Here's the question. At what pressure does the lattice parameter b of Si3Ge2SnN8 (Pm) reach 2.983 Å, within 0.003 Å? We answer it with PBEsol calculations in VASP 6.6.1. Runs are possible at 0, 5, 10 and 15 GPa. That's the full list.

At 0 GPa, the result is 3.048 Å. That's our starting point. The last value was too high. We know pressure usually shortens the lattice parameters. That tells us the side to search. 5 GPa is next, and it gives 3.023 Å.

Draw a straight line through the last two runs. It hits the target at about 13.0 GPa. The nearest setting we can use is 15 GPa. There we get 2.983 Å. That is inside the tolerance. We end the search after three runs.